The task is to find one of 10 point defects in crystals that contain germanium whose maximum gap near the Fermi level is 1.16 eV, within 0.09 eV. The maximum gap near the Fermi level is obtained from calculations with PBE in VASP, made for a single candidate at a time. The table below gives the distance to the site's neighbours of every candidate, taken from earlier calculations.

```json
[
  {"candidate": "GeSnO4", "crystal structure": "Cmmm", "defect": "H-doped, cell of 24 atoms", "mean distance to neighbours (Å)": 2.07},
  {"candidate": "Si7Ge", "crystal structure": "R3m", "defect": "Ga-doped, cell of 32 atoms", "mean distance to neighbours (Å)": 2.40},
  {"candidate": "Si4Ge", "crystal structure": "Imma", "defect": "Bi-doped, cell of 30 atoms", "mean distance to neighbours (Å)": 2.67},
  {"candidate": "Si2GeN4", "crystal structure": "P2_1/m", "defect": "6.25% S", "mean distance to neighbours (Å)": 2.23},
  {"candidate": "HfTiGe2O8", "crystal structure": "I-4m2", "defect": "Al-doped, cell of 24 atoms", "mean distance to neighbours (Å)": 1.78},
  {"candidate": "SiGe3O8", "crystal structure": "Cmmm", "defect": "N-doped, cell of 24 atoms", "mean distance to neighbours (Å)": 1.90},
  {"candidate": "Be2SiGeAs4", "crystal structure": "I-4", "defect": "Al-doped, cell of 40 atoms", "mean distance to neighbours (Å)": 2.46},
  {"candidate": "Ge2PBr", "crystal structure": "–", "defect": "I-doped, sheet, cell of 32 atoms", "mean distance to neighbours (Å)": 2.88},
  {"candidate": "SiGeSn2O8", "crystal structure": "Pmmm", "defect": "Bi-doped, cell of 48 atoms", "mean distance to neighbours (Å)": 2.19},
  {"candidate": "Si14GeSn", "crystal structure": "P-42m", "defect": "As-doped, cell of 32 atoms", "mean distance to neighbours (Å)": 2.46}
]
```

Earlier results for point defects in crystals that contain germanium show that those with a larger distance to the site's neighbours mostly have a smaller maximum gap near the Fermi level. This guides the choice among the candidates.

The first candidate is Bi-doped SiGeSn2O8, whose maximum gap near the Fermi level comes out as 0.71 eV.

Since the result falls short of the target, we turn to a smaller distance to the site's neighbours and take H-doped GeSnO4, with 2.07 Å, which gives 1.21 eV.

The value lies within the tolerance, so this is the crystal the search was meant to find.